The transverse speed of sound of crystals of space group P4mm that contain nitrogen compared with a target value

Sought: a crystal among 14 crystals of space group P4mm that contain nitrogen whose transverse speed of sound is 4.90 km/s, within 0.10 km/s. The transverse speed of sound is obtained with PBEsol in the unnamed plane-wave code, for one candidate at a time.

For each candidate, the mean nearest-neighbour distance had already been calculated. These values are collected in the table below.

```
candidate	mean nearest-neighbour distance (Å)
Nb2W2CN	2.153
Th2BrN2Cl	2.635
ZrTaNb2N4	2.200
Ti2TaWN2	2.146
TiTaNb2N4	2.157
Hf2TaWN2	2.229
HfTi3CN3	2.094
ZrHfTi2N4	2.105
ZrTi2NbN4	2.103
HfTaNb2N4	2.192
TiNbCN	2.153
Zr2TaWN2	2.209
Ta2SeSN2	2.301
ZrHf2TiN4	2.178
```

The choice was guided by earlier results for crystals of space group P4mm that contain nitrogen, in which the transverse speed of sound is mostly lower where the mean nearest-neighbour distance is larger.

First, ZrHf2TiN4 is calculated, giving a transverse speed of sound of 4.03 km/s.

Since the value is too low, a candidate with a smaller mean nearest-neighbour distance is chosen. HfTi3CN3 (2.094 Å) gives 4.96 km/s.

The target 4.90 km/s is thereby met, so this crystal was taken as the one looked for.